# The maximum gap near the Fermi level of tin-doped crystals that contain phosphorus and the search for a target value

The question is which of 14 tin-doped crystals that contain phosphorus has a maximum gap near the Fermi level within 0.050 eV of 1.030 eV. Calculations with PBE in VASP are made for one candidate after another. Earlier calculations give the distance to the site's neighbours of every candidate. These values are collected in the table below.

```
candidate   crystal structure                                                               defect  mean distance to neighbours (Å)
Al2GaInP4               P-42m                                           Sn-doped, cell of 32 atoms                            2.549
Ga4As3P                  P3m1                                           Sn-doped, cell of 32 atoms                            2.623
AlGaInP3                 P3m1                                           Sn-doped, cell of 24 atoms                            2.542
AlP               zinc blende                                           Sn-doped, cell of 54 atoms                            2.539
GaP                       R3m  Sn-doped, +1.6% biaxial strain in the (111) plane, cell of 32 atoms                            2.578
Al5InP6                    Cm                                           Sn-doped, cell of 24 atoms                            2.606
Al5As4P                   R3m                                           Sn-doped, cell of 30 atoms                            2.696
Al2InP3                Cmc2_1                                           Sn-doped, cell of 36 atoms                            2.632
LiPF6                     R-3   Sn-doped, +3% biaxial strain in the (0001) plane, cell of 32 atoms                            1.991
Al6Sb4AsP                C222                                           Sn-doped, cell of 24 atoms                            2.667
Al6SbAs4P                  Cm                                           Sn-doped, cell of 24 atoms                            2.705
Al2AsP                    R3m                                           Sn-doped, cell of 32 atoms                            2.608
Al3Ga3AsP5                 Cm                                           Sn-doped, cell of 24 atoms                            2.578
Al3GaAsP3                Pmm2                                           Sn-doped, cell of 32 atoms                            2.571
```

Within tin-doped crystals that contain phosphorus, earlier results show a trend. Those whose distance to the site's neighbours is larger mostly have a maximum gap near the Fermi level that is smaller. This trend guides which candidate is taken next.

1. Sn-doped AlGaInP3 is calculated first. The result is 1.095 eV.
2. Since the result is too high, Sn-doped Al2GaInP4 is chosen next for its larger distance to the site's neighbours of 2.549 Å. It yields 1.433 eV.
3. The rule of thumb fails for Sn-doped Al2GaInP4, whose result moved away from the target. The distance to the site's neighbours does not determine everything. Since the result is too high, Sn-doped Al5InP6 is chosen next for its larger distance to the site's neighbours of 2.606 Å. It yields 1.090 eV.
4. A straight line through the last two points indicates a distance to the site's neighbours of about 2.616 Å, and Sn-doped Ga4As3P, whose distance to the site's neighbours of 2.623 Å is the nearest among the rest, returns 0.281 eV.
5. Since the result is too low, Sn-doped Al2AsP is chosen next for its smaller distance to the site's neighbours of 2.608 Å. It yields 1.052 eV.

This value is within the tolerance. The search thus ends after five runs with this crystal.